The aim of this experiment is to find the strain along [1-100] under uniaxial stress at which MgHgTeSe (R3m) has a volume per atom of 30.94 Å³, with a tolerance of 0.02 Å³. The runs use r2SCAN in VASP 6.6.1. Calculations are available only at the following settings: -4.5, -3, -1.5 and 0 %.

A first calculation at −3 % returns 30.65 Å³. The value so far is too low. Since stretching a crystal usually gives it more volume, the next run moves to −1.5 %, which gives 30.80 Å³.

A straight line through the last two runs reaches the target at about −0.1 %. The nearest available setting is 0 %, which gives 30.95 Å³. With this the target of 30.94 Å³ is met within the tolerance, and the search is complete.